Search among crystals of 5 elements for a chosen minimum direct gap

The question here is which of 8 crystals of 5 elements has a minimum direct gap of 1.261 eV, within 0.080 eV. The minimum direct gap was calculated with RPBE in SIESTA, for one candidate at a time. All structures were taken from an earlier relaxation with PBE. The following table gives the known mean atomic mass of each candidate.

```json
[
  {"candidate": "BaTiSnPbO6 (P4_2/mmc)", "mean atomic mass (u)": 61},
  {"candidate": "NaLiTaNbO6 (R3)", "mean atomic mass (u)": 40},
  {"candidate": "YAl2Ga4InN8 (Cm)", "mean atomic mass (u)": 41},
  {"candidate": "Mg2ZnCd4HgTe8 (Imm2)", "mean atomic mass (u)": 112},
  {"candidate": "NaSr2LaTi4O12 (P-42m)", "mean atomic mass (u)": 36},
  {"candidate": "MgZnSiGeO6 (R3)", "mean atomic mass (u)": 29},
  {"candidate": "Mg3Cd3Te2SeS3 (P31m)", "mean atomic mass (u)": 70},
  {"candidate": "YSc4Al2InN8 (Cm)", "mean atomic mass (u)": 34}
]
```

Earlier results for crystals of 5 elements show that those with a higher mean atomic mass mostly have a smaller minimum direct gap. We use this to guide the choice of candidates. For the first candidate, MgZnSiGeO6, the calculation yields a minimum direct gap of 3.600 eV. Since the result is too high, we moved to a higher mean atomic mass and calculated Mg2ZnCd4HgTe8 (112 u), obtaining 0.961 eV. This is too low, so the next candidate should have a lower mean atomic mass. We chose BaTiSnPbO6, with a mean atomic mass of 61 u, which gives 2.660 eV. This is too high, so the next candidate should have a higher mean atomic mass. We chose Mg3Cd3Te2SeS3, with a mean atomic mass of 70 u, which gives 1.273 eV. That matches the target of 1.261 eV, so this is the crystal sought, found after four runs.